For MgSn5O6 (P4mm), we look for the biaxial strain in the (001) plane that gives a band gap of 0.94 eV, to within 0.02 eV. Each run is a rev-vdW-DF2 calculation in Quantum ESPRESSO 7.5. Only the settings -2, -1, 0, +1 and +2 % are open to calculation, and no values in between can be tried.

The first run, at 0 %, gives 0.70 eV. We are below the target, and one run cannot show the way. A second run, at +2 %, gives 0.93 eV. The search is finished, since this value is close enough to 0.94 eV. It took two runs.